Finding one of the calcium-doped crystals with the wanted change in volume per atom

Using PET-OMat-S in UPET 0.3.1, we searched among 11 calcium-doped crystals for one whose change in volume per atom is 1.1 %, allowing a deviation of 0.1 %, and calculated the candidates one by one. Previous calculations provide the distance to the site's neighbours for all candidates, which are summarised in the table that follows.

| candidate | crystal structure | defect | mean distance to neighbours (Å) |
|---|---|---|---|
| Y2Ge2O7 | C2/m | Ca-doped, cell of 33 atoms | 2.4273 |
| NaNO3 | R-3c | Ca-doped, cell of 40 atoms | 2.3803 |
| NaLaTi2O6 | I-42m | Ca-doped, cell of 40 atoms | 2.7176 |
| PbTe | rock salt | Ca-doped, cell of 32 atoms | 3.2382 |
| SrHfO3 | I4/mcm | Ca-doped, cell of 30 atoms | 2.7035 |
| LiTaO3 | R3c | Ca-doped, cell of 40 atoms | 2.3681 |
| LaNiO3 | R-3c | Ca-doped, cell of 40 atoms | 2.6511 |
| BaAuAs | P6_3/mmc | Ca-doped, cell of 24 atoms | 3.4335 |
| LaMg3 | Fm-3m | Ca-doped, cell of 32 atoms | 3.1925 |
| Ba2ZrPbO6 | Fm-3m | Ca-doped, cell of 40 atoms | 2.9756 |
| YH3O3 | P6_3 | Ca-doped, cell of 28 atoms | 2.5336 |

The selection was guided by the trend seen earlier for calcium-doped crystals, in which a larger distance to the site's neighbours mostly comes with a smaller change in volume per atom.

The search opened with Ca-doped LaNiO3, which gave −0.8 %.

With the value below the target, we moved to Ca-doped NaNO3, whose distance to the site's neighbours of 2.3803 Å is smaller, and found 0.0 %.

Since the value lay below the target, the next candidate was Ca-doped LiTaO3, which has a smaller distance to the site's neighbours of 2.3681 Å, and its calculation returned 3.1 %.

No crystal matching the target of 1.1 % was found. According to the rule that steered the search and the values computed so far, the wanted crystal would have a distance to the site's neighbours somewhere between 2.3681 Å and 2.3803 Å, and the untried candidates all lie outside this window. The result closest to it was Ca-doped NaNO3's, at 0.0 %, after three runs in all.